## The biaxial strain in the (0001) plane at which K5AgS3 (P-62m) reaches a given density

This part of the data set asks at which biaxial strain in the (0001) plane the density of K5AgS3 (P-62m) reaches 2.37 g/cm³, within 0.01 g/cm³. The answer comes from calculations with PBEsol in VASP 6.6.1. The data set contains runs for -3, -1.5, 0, +1.5 and +3 %, and for no other settings.

The search starts at -3 %, where the result is 2.44 g/cm³. We know that stretching a crystal usually lowers its density. With the value so far too high, the next run is placed at 0 %. It gives 2.30 g/cm³. A straight line through the last two runs reaches the target at about -1.5 %. The nearest available setting is -1.5 %, which gives 2.37 g/cm³. That lies close enough to the target of 2.37 g/cm³, so no further runs are needed.

For reference, every run mentioned so far is collected in the following table in the order it was carried out.

| strain (%) | density (g/cm³) |
|---|---|
| -3 | 2.44 |
| 0 | 2.30 |
| -1.5 | 2.37 |